We have 11 crystals of space group I4mm. We want one whose effective electron mass is 0.14 mₑ, give or take 0.02 mₑ. Candidates are calculated one by one with r2SCAN in VASP 6.6.1. The structures were relaxed beforehand with PBEsol.

The table shows the band gap for every candidate, taken from earlier calculations.

```
candidate     band gap (eV)
LaScInN3               0.46
Ca4SbPO                1.49
KNaMnF4                1.81
CsKMnF4                2.66
RbKMnF4                2.36
KMnTlF4                1.71
Cs2Au2I5Cl             0.45
Sr3ZrHfO7              3.88
Na4Ag4Te2SeS           0.66
Sr3HfSnO7              3.81
LuScInN3               0.82
```

Among crystals of space group I4mm, a larger band gap mostly goes with a larger effective electron mass. We use this to choose the next candidate. RbKMnF4 comes first. Its effective electron mass is 0.51 mₑ. The result is above the target. We move to LaScInN3, with a smaller band gap of 0.46 eV. Its result is 0.21 mₑ. This is above the target. Next comes Cs2Au2I5Cl, whose band gap is smaller: 0.45 eV. It gives 0.16 mₑ. So this crystal is the one sought. We stop here.